Using rigid-ion Morse in LAMMPS, I searched for the pressure at which the calculated mean nearest-neighbour distance of SrTiO3 (cubic perovskite) equals 2.1066 Å to within 0.0009 Å. Calculations can be carried out only at the following settings: 0, 1.5, 3 and 4.5 GPa.

The first run, at 0 GPa, gave 2.1238 Å.

The value obtained so far was too high. Since pressure usually brings the atoms closer together, I chose 3 GPa as the next setting, which gave 2.1117 Å.

A linear estimate from the last two runs places the target near 4.3 GPa. I therefore ran at 4.5 GPa, the closest setting available, and obtained 2.1061 Å.

This lies within the tolerance around the target of 2.1066 Å, so I ended the search after three runs.